# The mean nearest-neighbour distance of Si4GeC (P3m1) as a function of biaxial strain in the (0001) plane: locating a target value

For Si4GeC (P3m1), we look for the biaxial strain in the (0001) plane that gives a mean nearest-neighbour distance of 2.166 Å, accepting a deviation of 0.001 Å. The runs are done with MACE at the MACE-MPA-0 level. Each run must use one of the settings -2, -1, 0, +1 and +2 %. Other settings are not available.

The starting point is +1 %, with a result of 2.158 Å. Known from physics: stretching a crystal usually moves its atoms apart. With the current value too low, the search moves to +2 % and obtains 2.166 Å. This lies within the tolerance around the target of 2.166 Å, so the search ends after two runs.